### Search over biaxial strain in the (0001) plane for a target maximum zone-centre phonon frequency without LO shift of WMoSe4 (P-6m2)

For WMoSe4 (P-6m2), the biaxial strain in the (0001) plane is varied until the maximum zone-centre phonon frequency without LO shift comes to 291.43 cm⁻¹ within 1.00 cm⁻¹. Method: GFN1-xTB, program: tblite. The available settings are limited to -1.5, 0, +1.5 and +3 %.

A first run at 0 % gives 304.82 cm⁻¹. Result too high. A second setting, -1.5 %, is tested to fix the direction. It gives 310.79 cm⁻¹. A straight line through the last two runs reaches the target at about +3.4 %. The nearest available setting, +3 %, gives 291.18 cm⁻¹. This falls within the tolerance, so no further settings were tried.